We seek the thickness of a film with (100) faces at which NaZnSb (P4/nmm) attains a mean nearest-neighbour distance of 2.822 Å, within 0.003 Å, using PET-OMAD-S calculations in UPET 0.3.1. Calculations are, however, available only at 4.5, 6.7, 8.9 and 11.2 Å, so the answer must be drawn from these settings alone.

The calculation at 4.5 Å returns 2.768 Å. 6.7 Å is taken next, because the first run, made at the outermost setting, returned a value that was too low and so left only one direction open. The value at 6.7 Å is 2.798 Å.

Since the previous step fell short, the setting is advanced to 8.9 Å, where the result is 2.803 Å. Continuing in the same direction to 11.2 Å, one obtains 2.820 Å. This falls within the tolerance, and the search concludes after four runs.

The calculations just described are summarised, run by run and in the order performed, in the following table.

| thickness (Å) | mean nearest-neighbour distance (Å) |
|---|---|
| 4.5 | 2.768 |
| 6.7 | 2.798 |
| 8.9 | 2.803 |
| 11.2 | 2.820 |